Finding among crystals of space group R3m a crystal with a given transverse speed of sound

Which of 10 crystals of space group R3m has a transverse speed of sound of 2.14 km/s, within 0.09 km/s? The transverse speed of sound is calculated for one candidate at a time with PET-OMAD-S in UPET 0.3.1. For each candidate, the volume per atom is already known from previous calculations and is listed below.

| candidate | volume per atom (Å³) |
|---|---|
| AlGaB2N4 | 8.366 |
| K4ZnAsP | 34.311 |
| AuSbTe2 | 26.337 |
| Ga2In5P7 | 23.891 |
| InBSbN | 17.007 |
| InBAsN | 14.778 |
| BaTiO3 | 12.780 |
| Hg2TeSe | 31.726 |
| Ga2In5As7 | 26.709 |
| InBPN | 13.737 |

Earlier results for crystals of space group R3m show that those with a larger volume per atom mostly have a lower transverse speed of sound. The next candidate is chosen with this in mind.

For the first candidate, Ga2In5P7, the calculation gives 2.68 km/s. To bring the value down, the next candidate should have a larger volume per atom. The choice is Ga2In5As7, at 26.709 Å³, which gives 2.19 km/s. With this result inside the tolerance, the crystal is identified, and the workflow stops after two runs.